Tuning the uniaxial stress of VNiCu (Imm2) by strain along [001] under uniaxial stress

This search looks for the strain along [001] under uniaxial stress that brings the uniaxial stress of VNiCu (Imm2) to 3.2 GPa. A deviation of up to 0.7 GPa is accepted. All runs use PET-OMat-S in UPET. The set of possible settings was limited to -3, -1.5, +1.5 and +3 %.

A first calculation at -1.5 % returns -3.6 GPa. The result so far is too low. It is known that more stretching needs more tensile stress. The next run therefore uses +1.5 %. It gives 3.2 GPa. This value meets the target of 3.2 GPa within the tolerance. The search is complete.